This search concerns Al2O3 (R-3c): which biaxial strain in the (0001) plane brings its minimum direct gap to 9.988 eV, within 0.030 eV? Each run is a calculation with GLLB-SC in GPAW. The structures used were those relaxed previously with PBE, a separate method. The runs are restricted to the settings -3.6, -2.4, -1.2 and 0 %. Intermediate values cannot be computed.

At -2.4 %, the first calculation yields 9.807 eV.

The result falls short of the target. To find which way to go, a further run is made at -3.6 %, which gives 9.980 eV.

This value meets the tolerance, and no further runs are needed.